We search 11 crystals with the cubic Laves structure for an elastic constant C12 of 73 GPa, allowing a deviation of 7 GPa. The calculations, one candidate at a time, use PET-OMat-S in UPET.

Earlier calculations already give the mean nearest-neighbour distance for each candidate, as listed in the following table.

```
candidate,mean nearest-neighbour distance (Å)
CsBi2,3.68
CaIr2,2.83
Cu2Ag,2.60
ScIr2,2.77
CaPd2,2.89
NaBi2,3.52
ScFe2,2.60
NaPt2,2.83
NbMo2,2.79
HfIr2,2.77
LaAl2,3.05
```

Earlier results for crystals with the cubic Laves structure show that those with a larger mean nearest-neighbour distance mostly have a lower elastic constant C12, and we use this to guide the choice of candidates.

Our first choice is NaPt2. Its elastic constant C12 is 91 GPa. Because the value is above the target, we look for a larger mean nearest-neighbour distance and take CaPd2 (2.89 Å). Its result is 74 GPa. With this result the search is over, because this crystal is the one being sought.